The aim was to identify the strain along [001] under uniaxial stress at which Zn6Al3GaO12 (Cm) has a volume per atom of 11.149 Å³, within 0.006 Å³. To this end, MACE-MPA-0 calculations were carried out with MACE. The available settings are restricted to -2, -1, 0, +1 and +2 %.

The search was started at 0 %, where 11.089 Å³ was found.

The value obtained so far was too low. Since stretching a crystal usually gives it more volume, the search moved to +1 %, which gave 11.118 Å³.

From a straight line through the two most recent points, the target is expected at about +2.1 %. The run at +2 %, the nearest available setting, yielded 11.146 Å³.

This is within the tolerance, and the search was therefore ended.